I searched for the pressure at which the band gap of W2Se3S (P-3m1) comes to 0.594 eV, with a tolerance of 0.004 eV, running PBE+D3(BJ) in GPAW 26.7.0. I can only run the calculations at 0, 0.5, 1 and 1.5 GPa, so the answer has to come from one of those settings.

My first run was at 0 GPa, which gives 0.628 eV. With the first run placed at one end of the range of settings and its result too high, all remaining candidates lie on a single side. Among them, 1 GPa comes next, and it gives 0.571 eV. Fitting a straight line to the last two points puts the target near 0.60 GPa, so I ran the closest available setting, 0.5 GPa, and got 0.594 eV. That falls inside the tolerance, and the search took three runs in total.

The table below lists all of these runs in the order I ran them.

| pressure (GPa) | band gap (eV) |
|---|---|
| 0 | 0.628 |
| 1 | 0.571 |
| 0.5 | 0.594 |